## The density of crystals that contain zirconium and the search for a given value

The question was which of 12 crystals that contain zirconium has a density of 8.633 g/cm³, within 0.200 g/cm³. The density had to be calculated with MACE-MPA-0 in MACE for one candidate at a time. The known values of mean atomic mass for the candidates are these:

```
candidate    structure  mean atomic mass (u)
ZrHfN2           P-6m2                  74.4
Zr3HfO8         I4/mmm                  48.3
Zr2V3W4Mo         Cmm2                 116.7
ZrCu6Mo           Pmm2                  71.1
Zr3GeO8           Pmm2                  39.5
Zr2TiSnO8         Pmma                  39.8
Zr3Ti3MoN7          Cm                  43.7
ZrPt3Si2Ge2         Pm                 109.7
ZrCoNiSi2        I-4m2                  53.0
La4Zr2HfO12        R-3                  58.3
SrZrNi2Sb2         R3m                  90.0
BaNaZrBiO6      P4/nmm                  55.7
```

For crystals that contain zirconium, earlier results indicate that the density is mostly higher where the mean atomic mass is higher. The choice of candidates followed this. For ZrCoNiSi2, the first candidate, the result was 6.454 g/cm³. As the value was too low, I moved to ZrHfN2, whose mean atomic mass of 74.4 u is higher. It gave 10.337 g/cm³. On a straight line through the two latest results, the target corresponds to a mean atomic mass of about 65.0 u. Among the remaining crystals, ZrCu6Mo is closest at 71.1 u. It gave 8.592 g/cm³. This is the crystal I was looking for, so the search ends here.